Calculations with PBEsol in VASP are used to find the share of Zn replaced by Mg at which the band gap of ZnSe (zinc blende) comes to 1.2 eV, within 0.1 eV. The available runs cover 0, 25, 50, 75 and 100 % and nothing in between.

A first run at 75 % returns 2.1 eV. To see which way the value moves after a first result that is too high, we add a run at 100 % and obtain 2.5 eV.

Treating the change between the last two runs as linear, we expect the target near 19 %. The run at 25 %, the nearest available, gives 1.5 eV. A linear estimate from the last two results points to about 2 %. We run the nearest available setting, 0 %, and get 1.2 eV. With the target reached within the tolerance, no further runs are needed. In total the search took four runs.